### Search over biaxial strain in the (0001) plane for a target strain normal to the plane of GaN (wurtzite)

It is to be determined at which biaxial strain in the (0001) plane the strain normal to the plane of GaN (wurtzite) is 1.0 %, with a tolerance of 0.1 %. r2SCAN calculations in the unnamed code are used for this. The choice of setting is confined to -2, -1, +1 and +2 %, as runs cannot be performed anywhere else.

A first run was made at +2 %, giving -0.9 %. With the value so far being too low, the search is moved towards -1 %, because a crystal that is stretched in a plane usually gets thinner across it. This run gives 0.5 %. According to a straight line through the last two points, the target lies at about -2.1 %. A run at the nearest setting, -2 %, yielded 1.0 %. The value is accepted, since it falls within the tolerance of the target. The search ends after three runs.